## Pressure required for a given lattice parameter c of VW2Si6 (Immm)

This section determines the pressure for which the lattice parameter c of VW2Si6 (Immm) is 9.413 Å within 0.010 Å. All runs use PET-OMAD-S in UPET 0.3.1. Runs are available at 0, 4, 8, 12 and 16 GPa and at no intermediate or further settings.

The first calculation is done at 0 GPa and gives 9.532 Å. It is known that pressure usually shortens the lattice parameters. With the current value too high, this points to 4 GPa as the next setting. The run gave 9.467 Å. From the last two runs, a linear estimate gives roughly 7.3 GPa. The next run is therefore at 8 GPa, the nearest possible setting, and gives 9.407 Å. Since this is close enough to 9.413 Å, the search is complete.